### Candidates for a given formation energy among crystals that contain tin

It is to be found which of 10 crystals that contain tin reaches a formation energy of -0.46 eV/atom to within 0.10 eV/atom. For this, HSE06 calculations in the unnamed plane-wave code are run on one candidate at a time. Each candidate is listed below with its mean atomic mass, which was known beforehand.

| candidate | structure | mean atomic mass (u) |
|---|---|---|
| SrSnO3 | Pnma | 50.9 |
| BaSn5 | P6/mmm | 121.8 |
| Zn2Sn2SbP3 | C2 | 72.9 |
| SrSnO3 | I4/mcm | 50.9 |
| Zr4TiSn3O16 | Pmm2 | 42.7 |
| SnPb3 | I-42d | 185.1 |
| CuSn2 | fluorite | 100.3 |
| ZnSnSbP | Cc | 84.2 |
| PdSn2 | fluorite | 114.6 |
| CeSnO4 | P4/mmm | 53.8 |

Among crystals that contain tin, a higher mean atomic mass has mostly been found together with a higher formation energy in earlier results. The choice of the next candidate is guided by this.

A first calculation was made for Zr4TiSn3O16, giving -2.78 eV/atom. To bring the result up, a candidate with a higher mean atomic mass is needed. The next calculation is for BaSn5, with a mean atomic mass of 121.8 u, and gives -0.28 eV/atom. A linear estimate from the last two results places the target near a mean atomic mass of 116.1 u. The closest remaining candidate is PdSn2, at 114.6 u, for which -0.45 eV/atom was obtained. This is the crystal that was looked for, and no further candidates are examined. In total, three runs were required.